### Finding the share of Al replaced by Y that gives Al2O3 (R-3c) the wanted mean nearest-neighbour distance

I searched for the share of Al replaced by Y that gave Al2O3 (R-3c) a mean nearest-neighbour distance of 1.9185 Å within 0.0200 Å, calculating each setting with PBEsol in Quantum ESPRESSO 7.5. I was limited to runs at 0, 25, 50, 75 and 100 %, so no intermediate settings were tried.

I started at 75 %, which gave 2.0322 Å. The value was above the target, but a single run gave no direction, so I tried 100 % as well. That gave 2.2241 Å. Drawing a straight line through the last two results put the target at roughly 60 %, so I ran the closest available setting, 50 %. It gave 1.9575 Å. Right direction, not far enough. The next run, further along at 0 %, gave 1.8635 Å. A straight line through the last two runs reached the target at about 29 %. The nearest available setting was 25 %, which gave 1.9075 Å. With that run inside the tolerance, the search was complete after five runs.